## A search among crystals of three elements for a chosen volume per atom

In this section, 11 crystals of three elements were searched for one with a volume per atom of 8.427 Å³ to within 0.800 Å³. The runs were made one after another with PBEsol in VASP 6.6.1. For every candidate, the mean atomic mass had been known beforehand. The values are given below.

```
candidate	mean atomic mass (u)
ZrPbO4 (I4_1/amd)	60.4
In5B3N8 (Cmm2)	44.9
ZnCdTe2 (Cm)	108.2
MgSiO3 (Pnma)	20.1
Zn3BeTe4 (R3m)	89.4
Pr2AuO4 (I4/mmm)	77.5
K5Sr2Bi3 (I4/mmm)	99.8
Ga3SbN2 (I-4m2)	59.8
AlInAs2 (P-3m1)	72.9
ZnSnSb2 (R3m)	106.9
In4Cu3Au (P2/m)	105.9
```

Earlier results for crystals of three elements had shown that those with a higher mean atomic mass mostly had a larger volume per atom, and this guided the choice. The search began with K5Sr2Bi3, which gave 42.799 Å³. Too high a value led to MgSiO3, whose mean atomic mass of 20.1 u was lower. The calculation gave 8.188 Å³. This result met the target of 8.427 Å³ within the tolerance, so the crystal sought had been identified after two runs.